At what share of Ti replaced by Zr does the density of states near the Fermi level of HfTi3Si3Ge (Pm) come to 0.407 states/eV per atom, within 0.005 states/eV per atom? The runs below, done with LDA in VASP 6.6.1, answer this. The relaxation of the structures was done separately, with r2SCAN, before these calculations. I should say that runs are possible at 0, 33.3, 66.7 and 100 % and at nothing in between.

The first setting tried was 66.7 %, and it gave 0.355 states/eV per atom.

That is too low, and from one run alone it isn't clear which way to go, so the second run was at 0 %. It gave 0.406 states/eV per atom. That meets the target within the tolerance, so there was no need to go further. In all, the search used two runs.